**Searching crystals of four elements for a target maximum zone-centre phonon frequency without LO shift**

Among 12 crystals of four elements, the crystal with a maximum zone-centre phonon frequency without LO shift of 856 cm⁻¹, within 30 cm⁻¹, was searched for by calculating candidates individually with MACE-MPA-0 in MACE.

The volume per atom of each candidate, as obtained in earlier calculations, appears in the table below.

| candidate | volume per atom (Å³) |
|---|---|
| Al4In2As3N3 (Cm) | 17.798 |
| CaHfB4C4 (P4/m) | 9.364 |
| Hf2TiVO8 (P-42m) | 10.554 |
| NiCu3Au2Sn2 (Pm) | 15.877 |
| MgCd2AsP (P3m1) | 22.169 |
| HfSi2SnO8 (Cmmm) | 10.170 |
| CsKNb2O6 (P4/mmm) | 13.970 |
| Li5ZrAs2N (P4/mmm) | 15.150 |
| SrCaRu2O6 (Amm2) | 12.050 |
| HfZnCu2O4 (P-3m1) | 13.116 |
| SrNbRu2Si2 (P4mm) | 19.870 |
| Sr2TiOsS6 (I4/m) | 20.964 |

The selection relied on a trend seen in earlier results for crystals of four elements, in which a larger volume per atom usually accompanies a lower maximum zone-centre phonon frequency without LO shift.

1. The search started with NiCu3Au2Sn2, yielding 168 cm⁻¹.
2. The result lies below the target. The next candidate, CaHfB4C4, has a smaller volume per atom (9.364 Å³) and gave 1347 cm⁻¹.
3. A straight line through the last two results places the target at a volume per atom of about 12.076 Å³. Of the remaining candidates, SrCaRu2O6 (12.050 Å³) comes closest, and it gave 552 cm⁻¹.
4. Linear estimation from the two most recent results points to a volume per atom of about 11.023 Å³. Among the remaining crystals, Hf2TiVO8, with 10.554 Å³, is closest and gave 765 cm⁻¹.
5. Joining the last two results by a straight line gives a volume per atom of approximately 9.915 Å³ for the target. The candidate nearest to this, HfSi2SnO8 (10.170 Å³), returned 842 cm⁻¹.

As the value lies within the tolerance, this is the crystal sought, found after five runs.